Among 11 crystals of space group R3m, I looked for one with an effective electron mass of 0.48 mₑ to within 0.02 mₑ, running PBE in VASP 6.6.1 on one candidate after the other.

Here is the band gap of each candidate, taken from earlier calculations:

| candidate | band gap (eV) |
|---|---|
| Al3GaSbAs3 | 0.562 |
| AlGa3In3P7 | 0.690 |
| Al2Ga5As5P2 | 0.666 |
| AlAuAsI | 0.875 |
| Al3In2As3P2 | 0.749 |
| ZnSn3Te3Se | 0.317 |
| BaYbPCl | 1.296 |
| Zn4Cd3HgSe8 | 0.371 |
| ScInCdO4 | 1.227 |
| Al3InP4 | 1.229 |
| ScAlO3 | 3.981 |

Earlier results for crystals of space group R3m show that those with a larger band gap mostly have a larger effective electron mass. That guides the choice of the next candidate. First up is Al3In2As3P2. Its effective electron mass comes out at 0.08 mₑ. That is too low, so the next pick has a larger band gap: Al3InP4, with 1.229 eV. It gives 0.35 mₑ. A straight line through the last two results puts the target at a band gap of about 1.460 eV. Of the remaining candidates, BaYbPCl comes closest with 1.296 eV, and it gives 0.48 mₑ. That matches the target within the tolerance, so the search stops with this crystal.